Finding the strain along [0001] under uniaxial stress at which PbTiO3 (R3m) reaches the wanted mean nearest-neighbour distance

This report tracks a search for the strain along [0001] under uniaxial stress that brings the mean nearest-neighbour distance of PbTiO3 (R3m) to 1.9866 Å within 0.0006 Å, using PBE in Quantum ESPRESSO 7.5. At present, runs can be done only at -2, -1, 0, +1 and +2 %.

Starting at 0 % gives 1.9917 Å. Too high. One point gives no direction, so the second run is at +1 %, giving 1.9881 Å.

The last step went the right way but not far enough, so the next run is at +2 %, further on. It gives 1.9853 Å. Outcome: no suitable setting. The results for the neighbours +1 % and +2 % enclose 1.9866 Å, both outside the tolerance. +2 % is closest, giving 1.9853 Å. The line through both results meets the target at roughly +1.5 %.